Search among crystals that contain aluminium for a crystal with a prescribed band gap

We sought which of 11 crystals that contain aluminium has a band gap of 1.73 eV, within 0.10 eV, calculating the band gap one candidate at a time with LDA in SIESTA. Structural relaxation preceded these calculations and was done with PBEsol.

For every candidate, the mean atomic mass was available beforehand and is given below.

```
candidate,structure,mean atomic mass (u)
AlGa5N6,R3,38.30
Sc2AlGaO6,P-6m2,28.26
InAlN2,Pna2_1,42.45
Al4NiCu2Ir,Pmm2,60.74
AlFe2Co,P4/mmm,49.40
Al5GaP6,Pm,32.54
Al2InN3,I-4m2,35.13
Al2SbAs,Ima2,62.66
TiAlCo2,P4/mmm,48.18
GaAl3N4,R-3m,25.84
AlGa2N3,R3,34.74
```

In earlier results for crystals that contain aluminium, crystals with a higher mean atomic mass mostly had a smaller band gap, which guides the selection here.

1. We began with Al2InN3, whose band gap comes out as 1.94 eV.
2. As the result is too high, AlGa5N6 was taken next because of its higher mean atomic mass, 38.30 u, and it gives 2.40 eV.
3. The result for AlGa5N6 runs counter to the rule of thumb and lies further from the target, so the mean atomic mass does not settle the matter by itself. Being too high, this led us to a candidate with a higher mean atomic mass, namely InAlN2 (42.45 u), for which the calculation gives 1.79 eV.

InAlN2 reaches 1.79 eV and thus meets the target, after a total of three runs.